### Setting the pressure to reach a wanted maximum zone-centre phonon frequency without LO shift for MgTe (P4_2/mnm)

Here is a search problem. For MgTe (P4_2/mnm), at which pressure does the maximum zone-centre phonon frequency without LO shift come to 281 cm⁻¹ within 1 cm⁻¹? The runs use r2SCAN in the unnamed plane-wave code. For this exercise, a calculation can be done at 0, 0.5, 1 and 1.5 GPa, but not in between or beyond these values.

We start at 0 GPa. The result is 277 cm⁻¹. We began at one end of the range and got a value below the target. The search can only continue in one direction now. Trying 1 GPa gives 284 cm⁻¹.

The last two runs define a straight line that meets the target at around 0.57 GPa. At 0.5 GPa, the closest setting, we get 281 cm⁻¹. The result falls within the tolerance, so the search is finished after three runs.